Which of the 13 crystals that contain carbon reaches a density of 7.89 g/cm³, within 0.40 g/cm³, follows from calculations with r2SCAN in VASP, run for one candidate at a time. The candidates and their known mean atomic masses are as follows.

```
candidate,mean atomic mass (u)
Nb2V2CN3 (Imm2),43
NbMo3SiC3 (Immm),56
RuWCN (P6_3mc),78
Hf5CN4 (R-3m),96
NbW2CN2 (P-6m2),83
ZrTi2C3 (P-3m1),37
Ti2C (Fd-3m),36
Si7GeC8 (Cm),23
Hf2Ti3C5 (R-3m),56
V2AsC (P6_3/mmc),47
ZrNb3Si2C6 (P3m1),42
TaSi3Ge2C2 (Pm),54
Si3GeC4 (P-43m),26
```

Among crystals that contain carbon, a higher mean atomic mass mostly goes with a higher density, according to earlier results. The search uses this to choose candidates.

The first result, for Si3GeC4, is 3.96 g/cm³. Since the value lies below the target, the search picks V2AsC, whose mean atomic mass of 47 u is higher. It gives 6.64 g/cm³. The value is too low, so TaSi3Ge2C2, with a higher mean atomic mass of 54 u, comes next and gives 5.78 g/cm³. The result for TaSi3Ge2C2 moves away from the target, against the rule of thumb, so the mean atomic mass does not settle the matter alone. Since the value lies below the target, the search picks RuWCN, whose mean atomic mass of 78 u is higher. It gives 12.25 g/cm³. Since the value lies above the target, the search picks NbMo3SiC3, whose mean atomic mass of 56 u is lower. It gives 7.73 g/cm³. This matches the target of 7.89 g/cm³, and the search ends after five runs.